**Formation energy among crystals of four elements**

We looked for a crystal among 12 crystals of four elements whose formation energy is -0.53 eV/atom, with a tolerance of 0.07 eV/atom. Each candidate was calculated in turn with PBEsol in VASP 6.6.1.

Earlier calculations give us the mean nearest-neighbour distance of each candidate, listed in the following table.

```
candidate   structure  mean nearest-neighbour distance (Å)
TiCo2RuSi8       Pmmm                               2.3488
TiCo3Pt3Mo      P-4m2                               2.6074
TiCu2HgTe4      I-42m                               2.5947
BaPd2TeC         P4mm                               2.5059
Nb2W2CN3         Cmmm                               2.1416
CsK3Ag4F12       P422                               2.3208
GaCuSn2O6          R3                               2.0016
ScAl2In3N6       P3m1                               2.0080
TiNbCrN3        P-3m1                               2.0885
Mg2ScPO2       I4/mmm                               2.1488
HfW2Si3Ge3       I4mm                               2.6565
MgAg2SnTe4       Aem2                               2.7483
```

Among crystals of four elements, earlier results show that a higher formation energy is mostly found where the mean nearest-neighbour distance is larger. This guided our choice. First we calculated TiCu2HgTe4: -0.19 eV/atom. This is higher than we want, so we went to BaPd2TeC, whose mean nearest-neighbour distance of 2.5059 Å is smaller. We get -0.09 eV/atom. For BaPd2TeC, the result moved away from the target, against the rule of thumb, so the mean nearest-neighbour distance is not all that counts. We carried on with the search. Since that's too high, we look for a smaller mean nearest-neighbour distance. For TiCo2RuSi8 the mean nearest-neighbour distance is 2.3488 Å, and the result is -0.46 eV/atom. This matches -0.53 eV/atom within the tolerance, so the search is over.